For AlInO3 (R3c), I look for the biaxial strain in the (0001) plane at which the density comes to 6.018 g/cm³, within 0.020 g/cm³, using PBEsol in VASP 6.6.1. The available runs cover -2, -1, 0, +1 and +2 %, with nothing in between.

The first result, at 0 %, is 6.172 g/cm³. At this point the result is too high, and stretching a crystal usually lowers its density. That points to +1 %, and the run there gives 6.094 g/cm³. Going by a straight line through the last two points, the target lies at about +2.0 %. So I take +2 %, the nearest setting, which gives 6.018 g/cm³. It falls within the tolerance, which ends the search after three runs.